Candidates are calculated one after another until one has an effective hole mass of 1.09 mₑ, within 0.03 mₑ. The pool holds 9 crystals that contain scandium. The method is optB88-vdW in CP2K. Relaxation of the structures was done separately, with PBEsol. Earlier calculations provide the minimum direct gap for all candidates. The table gives them.

\begin{tabular}{lr}
\hline
candidate & minimum direct gap (eV) \\
\hline
ScInN2 (P-4m2) & 1.982 \\
YSc2InN4 (R-3m) & 1.592 \\
Sc5GaN6 (P2/m) & 0.344 \\
YSc3InN5 (Imm2) & 0.734 \\
SrSc2HfO6 (Imm2) & 3.928 \\
Sc3Al2BN6 (Cm) & 2.518 \\
Sc5InN6 (P2/m) & 0.549 \\
Sc2AlN3 (I4/mmm) & 0.423 \\
YScGa2N4 (R3m) & 1.092 \\
\hline
\end{tabular}

Earlier results for crystals that contain scandium show a trend. Those with a larger minimum direct gap mostly have a larger effective hole mass. This guides the choice of candidate.

The search starts with Sc2AlN3. The result is 0.35 mₑ.

The value is too low. The search moves to a larger minimum direct gap. For Sc3Al2BN6, with 2.518 eV, the result is 1.29 mₑ.

The last two results, joined by a straight line, suggest a minimum direct gap of about 2.072 eV. Among those left, ScInN2 (1.982 eV) is closest, and it gives 1.10 mₑ.

With this result the search is complete after three runs. This crystal is the answer.